Here the search runs over 12 crystals of space group P4/mmm. The aim is a Young's modulus of 99.8 GPa, within 7.0 GPa, and each candidate is calculated separately with PBEsol in the unnamed plane-wave code. The table below lists the mean nearest-neighbour distance of each candidate, as known from earlier calculations.

```
candidate     mean nearest-neighbour distance (Å)
TiTaAl5Mo                                    2.75
Sn2Pb2TeSe2S                                 2.97
YScCu2                                       2.88
Ti5Cu3                                       2.67
Sc2GaAg                                      2.91
TaNb4Mo5                                     2.77
LiTiCo6C2                                    1.99
NbAl6W                                       2.70
TiAl5AgMo                                    2.73
NbMo3                                        2.74
Al4GaIr5                                     2.59
Ti2TaBi                                      2.87
```

The choice is guided by what earlier results show for crystals of space group P4/mmm: a larger mean nearest-neighbour distance usually comes with a lower Young's modulus.

The search starts with LiTiCo6C2. Its Young's modulus is 279.3 GPa. Since the value is too high, the next candidate is Al4GaIr5, with a larger mean nearest-neighbour distance of 2.59 Å. Its result is 252.8 GPa. The result lies above the target. We therefore turn to a crystal with a larger mean nearest-neighbour distance, namely Sn2Pb2TeSe2S (2.97 Å), and obtain 70.9 GPa. The two latest results, taken on a straight line, point to a mean nearest-neighbour distance of roughly 2.91 Å. We choose Sc2GaAg, whose mean nearest-neighbour distance of 2.91 Å is the nearest remaining, and obtain 101.0 GPa. This crystal satisfies the search, which ends here after four runs.